Here we're looking for the biaxial strain in the (0001) plane that gives Ge3Bi2Te6 (R3m) an in-plane stress of 1.08 GPa, within 0.10 GPa. The calculations are done with rev-vdW-DF2 in VASP. Keep in mind that the choices are -1.6, -0.8, +0.8 and +1.6 %. We can't do a run at any other setting.

At -0.8 %, the result is -0.49 GPa.

The value so far is too low, and we know that more stretching needs more tensile stress. That points us to +1.6 %, which gives 1.04 GPa.

That lands inside the tolerance around the target of 1.08 GPa, so we stop.